**Which of the crystals of space group P3m1 has the wanted band gap**

The question is which of 11 crystals of space group P3m1 has a band gap of 1.89 eV, within 0.10 eV. The band gap is calculated with r2SCAN0 in VASP, one candidate at a time. The crystal structures had been relaxed with PBE before these calculations. The candidates and their known mean atomic masses are as follows.

| candidate | mean atomic mass (u) |
|---|---|
| GaInN2 | 53.14 |
| GaIn2N3 | 56.90 |
| GaInP2 | 61.62 |
| Cd3TeSeS | 95.98 |
| MgZn2Te3 | 89.64 |
| MgHgSe2 | 95.71 |
| GaAlN2 | 31.18 |
| NaLiSO | 19.50 |
| Sc2GaN3 | 33.61 |
| MgSiN2 | 20.10 |
| Al2GaN3 | 27.62 |

For crystals of space group P3m1, earlier results show a smaller band gap mostly in those with a higher mean atomic mass. The search follows this.

For NaLiSO, the first candidate, the result is 2.40 eV. That is too high, so the next candidate has a higher mean atomic mass: GaAlN2, at 31.18 u. It gives 4.89 eV. Contrary to expectation from mean atomic mass, the result for GaAlN2 lies further from the target. The search continues with another candidate. Since the value is too high, the next choice is Cd3TeSeS, whose mean atomic mass is higher at 95.98 u. The result is 1.72 eV. The last two results give a linear estimate of about 92.50 u for the mean atomic mass. Among the remaining candidates, MgZn2Te3 is nearest at 89.64 u. It gives 3.10 eV. The linear estimate from the last two results is a mean atomic mass of about 95.20 u. The closest remaining candidate is MgHgSe2, at 95.71 u, giving 1.95 eV. This is the crystal I was looking for, so the search ends here.